**Finding the biaxial strain in the (001) plane at which TiMoSi2 (Pmm2) reaches a target strain normal to the plane**

The strain normal to the plane of TiMoSi2 (Pmm2) is to reach -0.88 %, within 0.20 %, by a suitable choice of biaxial strain in the (001) plane. Calculations with r2SCAN in VASP 6.6.1 find it. The search is restricted to -1.5, -0.75, +0.75 and +1.5 %, since no other settings can be run.

We begin at -0.75 % and obtain 0.95 %.
The value is too high. We know that a crystal that is stretched in a plane usually gets thinner across it, so +0.75 % is the setting to try, and it yields -0.80 %.
This lies within the tolerance, so the search ends after two runs.